The target is a transverse strain of 0.49 % ± 0.09 % for Ti2AlCu (P2_1/m). The strain along [100] under uniaxial stress is varied and each setting is evaluated with PET-MAD-S 1.6 in UPET. Calculations are available only at the following settings: -2.4, -1.2, +1.2 and +2.4 %.

An initial run at +2.4 % gives -0.83 %.

The current value is too low. Since a crystal that is stretched in one direction usually shrinks across it, the next run uses +1.2 % and gives -0.43 %.

A linear fit to the two most recent results places the target near -1.6 %. At -1.2 %, the nearest setting available, the result is 0.45 %.

This lies within the tolerance, and the search ends.